For CaTiO3 (I4/mcm), we search for the biaxial strain in the (001) plane that brings the strain normal to the plane to -1.5 % within 0.2 %. Each run is an r2SCAN calculation in VASP 6.6.1. The choice is limited to -2.4, -1.2, +1.2 and +2.4 %. Runs at other settings are not possible.

We start at -2.4 % and obtain 1.6 %.
The result so far is too high, and a crystal that is stretched in a plane usually gets thinner across it. On that basis the search continues with +1.2 %, which returns -0.7 %.
A straight line through the last two runs reaches the target at about +2.5 %. The nearest available setting is +2.4 %, which gives -1.4 %.
Since this is within the tolerance, we stop here.